Finding the share of Cd replaced by Hg at which Cd4TeSeS2 (Amm2) reaches the wanted mean nearest-neighbour distance

Using PBEsol in VASP, I looked for the share of Cd replaced by Hg that brings the mean nearest-neighbour distance of Cd4TeSeS2 (Amm2) to 2.5973 Å, to within 0.0002 Å. Keep in mind that we can run it at 0, 25, 50, 75 and 100 %, and at no other setting.

The first setting tried was 100 %, and it gave 2.6071 Å. The first run was at one end of the available settings, and its result came out too high. That leaves only the settings on one side, so the next run used 75 %, which gives 2.5977 Å. The result moved towards the target but didn't reach it, so I went on to 50 %, which gave 2.5968 Å. Neither 50 % nor 75 % gives a result within the tolerance, although they are neighbouring settings and 2.5973 Å lies between their results. Of the two, 75 % comes closest, at 2.5977 Å. Drawing a straight line between the two results puts the target at about 64 %.